Which biaxial strain in the (0001) plane gives Ba3Nb2PbO9 (P6_3/mmc) a density of 6.317 g/cm³, within 0.008 g/cm³? We address this with PET-OMAD-S calculations in UPET 0.3.1. Calculations are available only at -1, -0.5, 0, +0.5 and +1 %.

Our first run uses 0 % and returns 6.353 g/cm³.

The result to date is too high. The next step follows from the fact that stretching a crystal usually lowers its density. Setting +1 % gives 6.275 g/cm³.

We draw a straight line through the last two results. It reaches the target at about +0.46 %. At +0.5 %, the nearest option, we obtain 6.315 g/cm³.

The target, 6.317 g/cm³, is thus met within the tolerance. In total the search took three runs.